A crystal with a set change in volume per atom among lithium-doped crystals that contain sulfur

11 lithium-doped crystals that contain sulfur are candidates. Target change in volume per atom: -2.623 %, within 0.090 %. Each is calculated in turn with PBEsol in the unnamed plane-wave code.

Each candidate already has a calculated distance to the site's neighbours, listed below.

```
candidate     crystal structure                      defect  mean distance to neighbours (Å)
MgS                      P6_3mc  Li-doped, cell of 48 atoms                            2.434
Pb7Te2S5                   C2/m  Li-doped, cell of 28 atoms                            2.933
Zn6Te3SeS2                 P31m  Li-doped, cell of 36 atoms                            2.555
MgZn5Te3S3                   Pm  Li-doped, cell of 24 atoms                            2.532
Zn2SeS                     P3m1  Li-doped, cell of 36 atoms                            2.410
Mg3Zn3SeS5                 P3m1  Li-doped, cell of 36 atoms                            2.450
PtS                    P4_2/mmc  Li-doped, cell of 32 atoms                            2.359
Pb3Se2S                    Immm  Li-doped, cell of 30 atoms                            2.943
MgZn4Se4S                   R3m  Li-doped, cell of 30 atoms                            2.480
Zn2CdHgSe2S2                 Pm  Li-doped, cell of 32 atoms                            2.417
Cd5HgSe5S                    R3  Li-doped, cell of 24 atoms                            2.506
```

In earlier results for lithium-doped crystals that contain sulfur, the change in volume per atom is mostly smaller when the distance to the site's neighbours is larger. This is used to pick candidates.

Start with Li-doped Mg3Zn3SeS5. Its change in volume per atom is -0.090 %. This is too high, so a crystal with a larger distance to the site's neighbours is taken next: Li-doped Pb7Te2S5, whose distance to the site's neighbours is 2.933 Å. It gives -2.205 %. The result is too high, so Li-doped Pb3Se2S follows, its distance to the site's neighbours larger at 2.943 Å. Result -2.624 %. This crystal lies within tolerance of the target, and the search is complete.